The question addressed was at what biaxial strain in the (001) plane the minimum direct gap of ZnGeN2 (Pna2_1) would be 2.098 eV, with a tolerance of 0.030 eV. It was answered by a series of PBE+D3+U calculations in VASP. The calculations were restricted to 0, +1.5, +3 and +4.5 %, and no other settings were available.

The first run, at 0 %, gave 2.230 eV.

Because the opening run sat at an extreme of the range and its result exceeded the target, the search continued from the one side left open. Setting +3 % was tried next and yielded 1.883 eV.

A linear estimate from the last two runs placed the target near +1.1 %. The run was made at the closest available setting, +1.5 %, and gave 2.094 eV.

The value was within the tolerance, so the search concluded after three runs.